Target: a net spin moment per atom of 1.915 μB for FeCo2 (I4/mmm), within 0.006 μB. The setting varied is thickness of a film with (001) faces, and each run is carried out with PBEsol in VASP. Runs are possible at 5.3, 10.6, 15.9 and 21.3 Å and at no other setting.

The first run, at 15.9 Å, gives 1.925 μB.

The result exceeds the target. To establish the direction, a further run is made at 21.3 Å, returning 1.911 μB.

As this falls within the tolerance, the search is complete after two runs.